The aim was to find which of 11 crystals of space group I-4m2 that contain phosphorus had an estimated Vickers hardness of 4.18 GPa, within 0.10 GPa. The estimated Vickers hardness was calculated for one candidate at a time with PET-MAD-S 1.6 in UPET. The table below lists the formation energy of the candidates, taken from earlier calculations.

| candidate | formation energy (eV/atom) |
|---|---|
| Al3AsP2 | -0.690 |
| In3Sb2P | -0.240 |
| Al2InAs2P | -0.548 |
| Al3As2P | -0.649 |
| In5As4P | -0.376 |
| AlB2PN2 | -0.709 |
| Ga5As4P | -0.454 |
| GaIn2P3 | -0.400 |
| Al5As4P | -0.635 |
| Ga2InSb2P | -0.227 |
| Al2GaAs2P | -0.591 |

The choice of the next candidate was guided by earlier results for crystals of space group I-4m2 that contain phosphorus: in these, a higher formation energy was mostly found together with a lower estimated Vickers hardness.

The search began with AlB2PN2, whose estimated Vickers hardness came out as 24.20 GPa. The result was above the target, and the next candidate was chosen with a higher formation energy. This was Ga2InSb2P (-0.227 eV/atom), which gave 4.25 GPa. The search ended here, since this crystal was the one being looked for.